Search over strain along [001] under uniaxial stress for a target maximum zone-centre phonon frequency without LO shift in HfPtS4 (P2/m)

This search looks for the strain along [001] under uniaxial stress that brings the maximum zone-centre phonon frequency without LO shift of HfPtS4 (P2/m) to 351.74 cm⁻¹ within 0.50 cm⁻¹. All runs use PBE+D3(BJ) in VASP 6.6.1. Runs are possible at -4.5, -3, -1.5 and 0 % only, so the answer has to be one of these settings.

At 0 %, the first run yields 347.09 cm⁻¹.

With the first setting already at the limit of the range and its result too low, every remaining candidate lies on one side. Next in line is -1.5 %, with a result of 350.02 cm⁻¹.

From a linear estimate through the last two runs, the target lies near -2.4 %, so the next run is at -3 %, the closest setting available. It gives 352.75 cm⁻¹.

Between -3 % and -1.5 %, two neighbouring settings, the result passes through 351.74 cm⁻¹, but neither one lies within the tolerance. The nearest result is 352.75 cm⁻¹ for -3 %. A straight line between them would reach the target at roughly -2.4 %.

Below, the runs are collected in the order in which they were performed.

| strain (%) | max. phonon at Γ, no LO shift (cm⁻¹) |
|---|---|
| 0 | 347.09 |
| -1.5 | 350.02 |
| -3 | 352.75 |